## SiGeO4 (C222_1): strain along [001] under uniaxial stress required for a given volume per atom

Objective: a volume per atom of 14.45 Å³ ± 0.02 Å³ for SiGeO4 (C222_1), reached by adjusting the strain along [001] under uniaxial stress. Method: PET-OMAD-S, run in UPET 0.3.1. The search is confined to -1, 0, +1 and +2 %, since runs are possible at these settings only.

Starting at +1 %, the result is 14.73 Å³.

Status: the value is too high. It is known that stretching a crystal usually gives it more volume. Setting -1 % lies on the side this indicates, and its result is 14.46 Å³.

This is within tolerance of the target, and the search ends.